A beginner's guide to choosing among crystals of three elements by effective electron mass

Our question: among 14 crystals of three elements, which one has an effective electron mass of 0.910 mₑ, to within 0.030 mₑ? Each candidate is calculated separately with PBE in VASP. From earlier calculations, we already know the band gap of each candidate. They are listed here.

| candidate | structure | band gap (eV) |
|---|---|---|
| Ca6GaN5 | P6_3/mcm | 0.812 |
| Zn7CdTe8 | R3m | 0.804 |
| AlGa5As6 | C222 | 0.412 |
| MgPbS2 | P3m1 | 1.248 |
| SrHCl | P4/nmm | 4.027 |
| Tl6TeO6 | R-3 | 1.534 |
| PbTiO3 | Amm2 | 2.170 |
| LuGaO3 | R3c | 3.046 |
| HfSeO5 | Pnma | 2.719 |
| ZrHf3O8 | P-1 | 4.420 |
| Zn2SiO4 | I4/mmm | 1.432 |
| CaZn5O6 | P31m | 1.194 |
| Nb2Pb4O9 | P-3m1 | 2.426 |
| Zr3GeO8 | Amm2 | 2.535 |

Earlier results tell us something helpful about crystals of three elements: those with a larger band gap mostly have a larger effective electron mass. We let this guide the search.

Our first calculation is for CaZn5O6, with a result of 0.207 mₑ. To bring the value up toward the target, we try SrHCl, with a larger band gap of 4.027 eV. The result is 0.575 mₑ. We are below the target, so we go to ZrHf3O8, whose band gap of 4.420 eV is larger. This gives 0.922 mₑ. This is within the tolerance of the target, so this crystal is the one we were looking for.